Setting strain along [110] under uniaxial stress so that Sr2TiSnO6 (Fm-3m) has the wanted band gap

Search over strain along [110] under uniaxial stress for Sr2TiSnO6 (Fm-3m): the band gap should come to 3.14 eV within 0.01 eV. Calculations: PBEsol, GPAW. Calculations can be done at 0, +1, +2 and +3 % only.

At 0 % the calculation gives 3.18 eV.

The first run used a setting at one end of the available range, and its value came out too high. Only settings on one side remain, so the next run uses +2 %. It gives 3.09 eV.

From a linear estimate, the target lies at about +0.9 %. Running the nearest setting, +1 %: 3.14 eV.

That lies close enough to the target of 3.14 eV, and the search stops here after three runs.